For WMoSe4 (Pmmn), we ask which number of layers gives an ionisation energy of 5.16 eV, with a tolerance of 0.02 eV, and answer it with HSE06@PBE runs in GPAW. Before the calculations, the structures were relaxed using PBE+D3(BJ). Runs can be performed at 1, 2, 3 and 5 layers, but not at any intermediate setting.

At 3 layers, the first result is 5.05 eV.

That is below the target. A second run, at 1 layer, gives 5.32 eV and shows the direction.

The results at 1 layer and 3 layers bracket the target. At 2 layers, between the two, we obtain 5.16 eV.

The result falls within the tolerance, and no further runs are needed.